### Matching a given density of states at the Fermi level among crystals that contain titanium

Which of 10 crystals that contain titanium has a density of states at the Fermi level of 0.154 states/eV per atom, within 0.010 states/eV per atom? To answer this, the density of states at the Fermi level is computed for each candidate in turn, with PBE in CP2K.

Earlier calculations give the following values of volume per atom for the candidates.

```
candidate	structure	volume per atom (Å³)
TiAlW	P-6m2	15.99
Ba2TiRuO6	Fm-3m	13.25
Ti3Ag	Cu3Au type	17.23
Ti2AlN	P6_3/mmc	13.24
HfTiC2	Pmmn	11.38
Ti2O3	R-3c	10.53
TiC	rock salt	10.19
TiSi2	Immm	14.13
TiN	rock salt	9.61
HfTiN2	Pmmn	10.62
```

Among crystals that contain titanium, earlier calculations indicate that those with a larger volume per atom generally also have a higher density of states at the Fermi level, and the selection was made on this basis.

Ba2TiRuO6 is calculated first and gives 0.224 states/eV per atom.

The value exceeds the target. The next candidate therefore has a smaller volume per atom: Ti2AlN, at 13.24 Å³, which gives 0.502 states/eV per atom.

For Ti2AlN, the value departs from the target against the expected trend. This shows that other factors besides the volume per atom play a part. The search continues. Since the result is too high, HfTiC2 is chosen next for its smaller volume per atom of 11.38 Å³. Its calculated value is 0.148 states/eV per atom.

This crystal is therefore the one sought.